**Which share of Mg replaced by Cd gives MgSe (zinc blende) the wanted density**

At what share of Mg replaced by Cd does the density of MgSe (zinc blende) reach 3.924 g/cm³, within 0.100 g/cm³? Calculations with PET-MAD-S 1.6 in UPET answer the question. The calculations could be run only at 0, 25, 50, 75 and 100 %.

The search begins at 75 %, which gives 4.996 g/cm³. The result lies above the target. A second run, at 25 %, is needed to find the direction. It yields 3.864 g/cm³. The value falls within the tolerance. With two runs, the search is complete. An exact 3.924 g/cm³ would lie at about 27.7 %, if we interpolate between the runs.